This section looks for a band gap of 4.527 eV, to within 0.200 eV, among 12 crystals that contain bromine. The band gap of each candidate is computed separately with PBEsol in GPAW 26.7.0. The following table gives each candidate with its formation energy, taken from earlier calculations.

```
candidate           formation energy (eV/atom)
Cu2IBr (R3m)                           -0.2926
Rb2GeSnIBr5 (Pmmm)                     -1.2145
Na3As2PBr2 (Fmm2)                      -0.6157
Cs5Br2Cl3 (Immm)                       -1.9800
Ca4IBr7 (Cm)                           -2.1385
Ba2Fe4P3Br3 (Amm2)                     -0.6480
Na3I2Br (P-6m2)                        -1.4802
RbLiCuBr4 (I-4m2)                      -1.0417
K2Cu2Br3Cl3 (Cm)                       -1.0560
KPbIBrCl (Pmmm)                        -1.2590
CsRbPdBr3Cl3 (C2)                      -1.2201
NaMgHBr2 (P2/m)                        -1.1499
```

The choice is guided by earlier results for crystals that contain bromine, in which a higher formation energy mostly coincides with a smaller band gap.

The first candidate is Na3As2PBr2, with a band gap of 0.634 eV.

Being below the target, this calls for a lower formation energy. Cs5Br2Cl3, at -1.9800 eV/atom, gives 4.423 eV.

This crystal meets the target of 4.527 eV within the tolerance, and the search stops.